### Search over pressure for a target lattice parameter c in CuAu (P4/mmm)

At which pressure does the lattice parameter c of CuAu (P4/mmm) come to 3.4957 Å, within 0.0070 Å? Calculations with PBE+D3(BJ) in CP2K 2026.2 are used to answer this. Runs are possible at 0, 5, 10 and 20 GPa only, so the answer has to be one of these settings.

A first run is made at 0 GPa and gives 3.5721 Å.

With the value too high, the choice of the next setting follows from the fact that pressure usually shortens the lattice parameters. It is 5 GPa, with a result of 3.5301 Å.

A straight line through the last two runs reaches the target at about 9.1 GPa. The nearest available setting is 10 GPa, which gives 3.4909 Å.

That result lies close enough to 3.4957 Å, so no further run is needed.